Determination of the share of Ti replaced by V that gives TiN (rock salt) a prescribed longitudinal speed of sound

The question considered here is at which share of Ti replaced by V the longitudinal speed of sound of TiN (rock salt) reaches 10.046 km/s, to within 0.020 km/s. It is answered by calculations with PBEsol in VASP. Calculations can be performed only at the following settings: 0, 25, 50 and 100 %.

The search begins at 50 %, where the value obtained is 9.774 km/s. As the result is too low and its dependence on the setting is not yet known, a second run is carried out at 0 %. The value obtained is 10.115 km/s. Since the results at 0 % and 50 % lie on either side of the target, a setting between them, 25 %, is chosen next. The value obtained is 10.060 km/s. The result is thus close enough to the target, and the search is complete after three runs.